From a set of 13 films that contain antimony, a crystal with an ionisation energy of 4.13 eV, within 0.07 eV, is to be found by successive PBEsol calculations with VASP.

For each candidate, the band gap obtained in earlier calculations is summarised in the table below.

| candidate | crystal structure | film | band gap (eV) |
|---|---|---|---|
| Li2NbSbO6(11-20) | R-3 | 5.1 Å | 2.5 |
| NaMgSb(100) | P4/nmm | 11.5 Å | 0.8 |
| BaCdSbF(100) | P4/nmm | 6.8 Å | 0.4 |
| Ga3Sb2As(110) | Cmc2_1 | 12.4 Å | 0.8 |
| CaZn2Sb2(10-11) | P-3m1 | 10.2 Å | 0.3 |
| OsSbSe(010) | P2_1/c | 12.6 Å | 0.2 |
| KAg2SbTe4(100) | I-42m | 14.6 Å | 0.5 |
| Al4SbAsP2(11-20) | R3m | 8.0 Å | 0.8 |
| GaBSbAs(11-20) | R3m | 3.8 Å | 1.1 |
| Sb4Te5Se(010) | C2/m | 8.5 Å | 0.6 |
| Al2SbP(11-20) | P3m1 | 10.2 Å | 0.9 |
| Al4GaSb4P(11-20) | R3m | 8.5 Å | 0.7 |
| K3SbS4(001) | I-43m | 19.2 Å | 2.1 |

Earlier results for films that contain antimony show that a larger band gap mostly goes with a higher ionisation energy, and this trend is used to guide the choice of candidates.

Calculation of the first candidate, Al4SbAsP2(11-20), gives 5.20 eV. As the result is too high, CaZn2Sb2(10-11) is calculated next, its band gap of 0.3 eV being smaller. It yields 4.04 eV. The result lies below the target, and the next candidate is therefore BaCdSbF(100), whose band gap is larger at 0.4 eV. A value of 3.24 eV is obtained. The result for BaCdSbF(100) moves away from the target, contrary to the rule of thumb, indicating that band gap alone does not determine the outcome. The search is continued. A larger band gap is sought next because the value is too low, and Al4GaSb4P(11-20), with a band gap of 0.7 eV, gives 4.93 eV. A linear estimate from the last two results puts the target near a band gap of 0.6 eV. The nearest remaining candidate, Sb4Te5Se(010), with 0.6 eV, yields 4.77 eV. The value exceeds the target, so a candidate with a smaller band gap is chosen. For KAg2SbTe4(100) (0.5 eV), 4.12 eV is obtained. The target of 4.13 eV is thus met by this crystal, and no further candidates were examined.